The goal is a volume per atom of 17.149 Å³ for BrF3 (Cmc2_1), within 0.020 Å³. We change the biaxial strain in the (001) plane and calculate the volume per atom with PBE+D3(BJ), using GPAW. Pick the setting from this list: -0.5, 0, +0.5 and +1 %. Other values cannot be run.

The first run is at 0 %. It gives 17.262 Å³. The current value is too high. Because stretching a crystal usually gives it more volume, the next setting is −0.5 %. This run gives 17.147 Å³. This is close enough to 17.149 Å³. We stop after two runs.